The density of ZnSnO3 (P2/c) depends on the biaxial strain in the (001) plane. Runs with MACE-MPA-0+D3(BJ) in MACE 0.3.16 are used to find where it comes to 7.05 g/cm³, within 0.01 g/cm³. Runs can only be done at -3, -2, -1 and 0 %. Nothing in between is available.

The search begins at 0 %, with a result of 6.78 g/cm³. The value so far is too low. Since stretching a crystal usually lowers its density, the next run moves to -2 %, which gives 6.95 g/cm³.

A straight line through the two latest runs crosses the target at about -3.2 %. The run at -3 %, nearest to this, gives 7.05 g/cm³. This meets the tolerance, which ends the search after three runs.